The density of ZnHgSeS (R3m) as a function of strain along [11-20] under uniaxial stress, with a search for a target value

At which strain along [11-20] under uniaxial stress does the density of ZnHgSeS (R3m) reach 6.223 g/cm³, within 0.004 g/cm³? I answer this with MACE-MPA-0 calculations in MACE. I can give results for -2, -1, 0, +1 and +2 % only, since these are the settings at which runs are possible.

The first run, at 0 %, gives 6.177 g/cm³. The last result was too low. Since stretching a crystal usually lowers its density, the target lies toward -1 %, and that run gave 6.200 g/cm³.

The last two runs, joined by a straight line, point to about -2.0 %. I take -2 % as the nearest setting and obtain 6.224 g/cm³. With 6.224 g/cm³ at -2 %, the search ends after three runs.